Search over pressure for a target minimum direct gap in CdTe (wurtzite)

We looked for the pressure at which CdTe (wurtzite) has a minimum direct gap of 0.816 eV, to within 0.007 eV, using PBE+D3(BJ) in VASP. Structure relaxation had been done in advance, with PBEsol. Calculations could be set up at 0, 0.5, 1, 1.5 and 2 GPa and at no other settings.

At 1.5 GPa, the first calculation gave 0.883 eV. The value was above the target. Since the direction was not yet known, we tried 1 GPa next and got 0.850 eV. Drawing a straight line through the last two results put the target near 0.48 GPa. The closest setting we could use was 0.5 GPa. It gave 0.815 eV. The value was within the tolerance, so we stopped after three runs.

All runs described above are listed below in the order in which they were made.

\begin{tabular}{lr}
\hline
pressure (GPa) & minimum direct gap (eV) \\
\hline
1.5 & 0.883 \\
1 & 0.850 \\
0.5 & 0.815 \\
\hline
\end{tabular}